Pressure required for a target lattice parameter a in Ru (hcp)

The aim is to find the pressure at which Ru (hcp) has a lattice parameter a of 2.685 Å, to within 0.001 Å. Calculations were performed with PBEsol using VASP 6.6.1. Calculations are available only at the following settings: 0, 1.5, 3 and 4.5 GPa.

At 0 GPa, the initial calculation yields 2.689 Å.

As pressure usually shortens the lattice parameters, and the value obtained so far was too high, the search continued with 1.5 GPa. The result was 2.685 Å. This is within the tolerance, and the search ends here.